The target is a volume per atom of 10.93 Å³ within 0.60 Å³. Candidates are 11 crystals of space group Pmm2, calculated successively with PBEsol in CP2K 2026.2. Each candidate's mean atomic mass is available beforehand:

```
candidate     mean atomic mass (u)
LiInTeO                       66.3
AuSn2AsO6                     60.5
TaCrCN                        64.7
ZrHfMo2N4                     64.7
TiWO5                         44.5
BaHf2PbO6                     79.8
Al2In2SbAsP2                  67.8
TaNbP2                        84.0
Li3ZnPt3Sn                    98.8
CsGaTeSe                     102.3
ZrHf2SnO8                     57.9
```

Earlier results for crystals of space group Pmm2 show that a higher mean atomic mass mostly goes with a larger volume per atom, which guides the choice.

The first candidate, AuSn2AsO6, gives 14.20 Å³. This is too high, so a crystal with a lower mean atomic mass follows: ZrHf2SnO8 (57.9 u), giving 11.17 Å³. This crystal meets the target of 10.93 Å³, ending the search after two runs.